Search over biaxial strain in the (100) plane for a target strain normal to the plane of Si3Ge (P-4m2)

At which biaxial strain in the (100) plane does the strain normal to the plane of Si3Ge (P-4m2) come to -0.6 %, within 0.1 %? Runs with PBE in VASP 6.6.1 were made to find out. Runs were possible only at the following settings: -3, -1.5, +1.5 and +3 %.

The run at +3 % came first and gave -1.1 %.

The value so far was too low. Since a crystal that is stretched in a plane usually gets thinner across it, the next run used -1.5 %, which gave 0.7 %.

From the last two runs, a linear estimate pointed to about +1.7 %. At +1.5 %, the nearest setting available, the result was -0.6 %.

This was within the tolerance, and the search ended after three runs.